Search among crystals of space group Imm2 for a crystal with a prescribed minimum optical phonon frequency

The aim was to identify, among 9 crystals of space group Imm2, a crystal whose minimum optical phonon frequency is 151 cm⁻¹ to within 3 cm⁻¹, with each candidate calculated in turn by PBEsol in VASP.

The bulk modulus of each candidate is known from earlier calculations and is listed in the following table.

| candidate | bulk modulus (GPa) |
|---|---|
| Zn5Te2Se3 | 58.3 |
| Ga3SbAsP | 66.5 |
| FeCoPt | 229.2 |
| AlGa2P2N | 107.4 |
| Zn2BeSe2S | 74.3 |
| Al2GaP2N | 107.4 |
| B3SbAsP | 134.8 |
| Al3SbAsP | 69.0 |
| In2Se2S | 23.8 |

The choice among the candidates is guided by earlier results for crystals of space group Imm2, in which a higher bulk modulus mostly came with a higher minimum optical phonon frequency. The search starts with Al3SbAsP, which yields a minimum optical phonon frequency of 69 cm⁻¹. Being too low, this led us to a candidate with a higher bulk modulus, namely FeCoPt (229.2 GPa), for which the calculation gives 151 cm⁻¹. This matches the target of 151 cm⁻¹ within the tolerance, so this crystal is the one in question.